Calculations with GLLB-SC, run in GPAW 26.7.0, can tell us at which biaxial strain in the (001) plane the band gap of Pb3SeS2 (I4/mmm) comes to 1.126 eV, within a tolerance of 0.010 eV. Before these calculations, each structure was relaxed with another method, PBE. The calculations can only be carried out at a fixed set of settings, namely 0, +0.8, +1.6 and +2.4 %.

The search opens at +1.6 %, with a result of 1.270 eV. Since the result lies above the target and one run says nothing about the trend, a second run follows at 0 %. The result is 1.126 eV. At 0 % the result is 1.126 eV, which meets the target of 1.126 eV. The search took two runs.